To find the pressure that brings the heat capacity at 300 K of PbSe (rock salt) to 25.02 J/(K·mol of atoms), within a tolerance of 0.05 J/(K·mol of atoms), a sequence of PBE calculations was run with Quantum ESPRESSO. Because runs can be performed only at 0, 2, 4 and 6 GPa, the discussion that follows is confined to these settings.

The search begins at 0 GPa, where the result is 25.89 J/(K·mol of atoms). A value that is too high at the very end of the range leaves only the settings on one side to be tried, and the search accordingly moved to 4 GPa, where the result was 25.03 J/(K·mol of atoms). As this result falls within the tolerance around the target of 25.02 J/(K·mol of atoms), the search stopped at this point.